Using PBE in the unnamed plane-wave code, the band gap of 11 films that contain indium is calculated one candidate at a time until one lies within 0.1 eV of 2.4 eV. The table below lists the mean nearest-neighbour distance of each candidate from earlier calculations.

<table>
<tr><th>candidate</th><th>crystal structure</th><th>film</th><th>mean nearest-neighbour distance (Å)</th></tr>
<tr><td>In2Ni3Bi2(001)</td><td>C2/m</td><td>15.7 Å</td><td>2.6269</td></tr>
<tr><td>AlGaIn2N4(11-20)</td><td>P3m1</td><td>6.7 Å</td><td>1.9377</td></tr>
<tr><td>In2SbP(11-20)</td><td>R-3m</td><td>4.0 Å</td><td>2.6373</td></tr>
<tr><td>Al5InN6(10-10)</td><td>P31m</td><td>9.6 Å</td><td>1.8752</td></tr>
<tr><td>GaInSe3(11-20)</td><td>R3c</td><td>13.6 Å</td><td>2.4576</td></tr>
<tr><td>Ga3InSb2As2(11-20)</td><td>P3m1</td><td>6.4 Å</td><td>2.5595</td></tr>
<tr><td>In2BSb2P(11-20)</td><td>P3m1</td><td>4.2 Å</td><td>2.3781</td></tr>
<tr><td>InPd2Sb(100)</td><td>Pmma</td><td>10.5 Å</td><td>2.7092</td></tr>
<tr><td>LiInSe2(010)</td><td>Pna2_1</td><td>17.1 Å</td><td>2.5611</td></tr>
<tr><td>GaInAs2(11-20)</td><td>P3m1</td><td>8.4 Å</td><td>2.5165</td></tr>
<tr><td>InSn(10-10)</td><td>NiAs type</td><td>12.0 Å</td><td>3.0643</td></tr>
</table>

Among films that contain indium, a larger mean nearest-neighbour distance has mostly gone with a smaller band gap in earlier results, and the search uses this as a guide. We start with AlGaIn2N4(11-20), which gives 1.0 eV. Below the target, the search moves to a smaller mean nearest-neighbour distance and takes Al5InN6(10-10) (1.8752 Å). This gives 2.4 eV. The crystal matches the target value 2.4 eV within the tolerance, which ends the search.